## Screening of crystals of space group P31m for a given volume per atom

Objective: a volume per atom of 28.2 Å³ ± 0.6 Å³ among 11 crystals of space group P31m. Method: PET-OMat-S in UPET 0.3.1, one candidate per run.

Values of mean atomic mass, available for all candidates, are given in the following table.

```
candidate      mean atomic mass (u)
Si3Ge6SnPb2                   87.76
Al3In3SbAs3P2                 69.49
Y3TiCd5Si6                    69.68
Al3B3SbP2N3                   28.26
Cd12Te2SeS9                   82.15
Cd5HgSeS5                     83.49
AlIn3B2N6                     39.76
SiGe6Sn5                      88.12
Mg3ZnCd2Te6                   94.06
Mg3SeS2                       36.00
Y3Ti5CdSi6                    52.46
```

Earlier results for crystals of space group P31m show that those with a higher mean atomic mass mostly have a larger volume per atom. This guides the choice of candidates.

The first candidate is Mg3ZnCd2Te6. Its volume per atom comes out as 34.2 Å³. Since the result is above target, Y3TiCd5Si6 is chosen for its lower mean atomic mass of 69.68 u. It gives 22.3 Å³. The last two results, joined by a straight line, point to a mean atomic mass of roughly 81.77 u. Next: Cd12Te2SeS9 (82.15 u), result 28.0 Å³. That matches the target of 28.2 Å³, so this crystal is the one sought. The search is complete after three runs.